Calculations with MACE-MPA-0+D3(BJ) in MACE are carried out on 10 crystals of space group Imm2, one at a time, to find one with a mean nearest-neighbour distance of 2.0764 Å, within 0.0300 Å. The mean atomic mass is already known for each candidate and is listed in the following table.

```
candidate   mean atomic mass (u)
MoSeS                         69
Sc2AlGaN4                     30
In5Sb2As2P                   100
Be3CdHgSe5                    73
Mg4CdTe4S                     75
Al3PN2                        23
Ge3Sn3N8                      49
ScSn2BiO6                     59
Ga2InN3                       49
AlGaInSb3                     96
```

In earlier results for crystals of space group Imm2, those with a higher mean atomic mass have mostly shown a larger mean nearest-neighbour distance. The search makes use of this relation when selecting candidates. The search begins with Al3PN2. Its mean nearest-neighbour distance is calculated to be 1.9770 Å. This is too low, so a crystal with a higher mean atomic mass is chosen next: Sc2AlGaN4, with a mean atomic mass of 30 u. It gives 2.0851 Å. This crystal meets the criterion, and no further candidates need to be examined.